Controlling the band gap of MgGaInO4 (R3m) through the biaxial strain in the (0001) plane

To determine the biaxial strain in the (0001) plane at which MgGaInO4 (R3m) attains a band gap of 1.912 eV, within 0.020 eV, a series of PBE calculations was carried out in ABINIT 10.8.3. Before the calculations, the structures were relaxed with PBEsol. Calculations are available only at -3, -1.5, 0, +1.5 and +3 %, so the search is confined to these settings.

Starting at 0 %, the calculation gives 2.151 eV. The result lies above the target. To find out which way to go, a further run at +1.5 % was performed, which gives 2.049 eV. From the last two runs, a linear estimate puts the target at roughly +3.5 %. The closest setting that can be used is +3 %, where the value is 1.911 eV. This lies within the tolerance, and the search ended there.

The runs described above are listed in the following table in the order in which they were carried out.

| strain (%) | band gap (eV) |
|---|---|
| 0 | 2.151 |
| 1.5 | 2.049 |
| 3 | 1.911 |